A target transverse speed of sound among crystals that contain tin

The goal is to find, among 11 crystals that contain tin, a crystal whose transverse speed of sound is 4.0 km/s to within 0.1 km/s. The transverse speed of sound was computed with r2SCAN+rVV10 in VASP 6.6.1, candidate by candidate.

The table below lists the mean nearest-neighbour distance of each candidate, as known from earlier calculations.

```
candidate    structure  mean nearest-neighbour distance (Å)
GeSnN2            R-3m                                2.292
SnC        zinc blende                                2.182
ZrSn3O8            R-3                                2.070
SiGeSn2          P-4m2                                2.617
Si7Sn            I-42m                                2.378
SnS          rock salt                                2.890
MgSnTe2         P4/mmm                                3.073
SnS          NiAs type                                2.913
MgSnSe2         P4/mmm                                2.879
SnO2              Pa-3                                2.082
SnS2             I-42d                                2.410
```

For crystals that contain tin, earlier results suggest that those with a larger mean nearest-neighbour distance mostly have a lower transverse speed of sound. That helps narrow down which candidate to try.

1. The first candidate is SnS2, and its transverse speed of sound comes out at 1.7 km/s.
2. The value falls short, so the search moves to a smaller mean nearest-neighbour distance. ZrSn3O8, with 2.070 Å, comes out at 4.0 km/s.

This crystal fits 4.0 km/s, which means the search is over after two runs.